Finding the thickness of a film with (110) faces that gives RbBr (CsCl type) a target electron affinity

The question is which thickness of a film with (110) faces brings the electron affinity of RbBr (CsCl type) to 1.70 eV within 0.01 eV. I calculate this with LDA in VASP. Runs were possible only at 5.6, 11.2, 16.8 and 22.4 Å, so the answer is limited to these settings.

Starting at 5.6 Å, I get 1.79 eV. At the extreme setting used first, the computed value is too high. The remaining settings lie on a single side, and 11.2 Å is taken next. It gives 1.75 eV. The direction was right, the step too small. At 16.8 Å, further on, I get 1.72 eV. That moved in the right direction but fell short, so the next run is at 22.4 Å, further on, with 1.70 eV. It meets the target of 1.70 eV within the tolerance, so I made no further runs.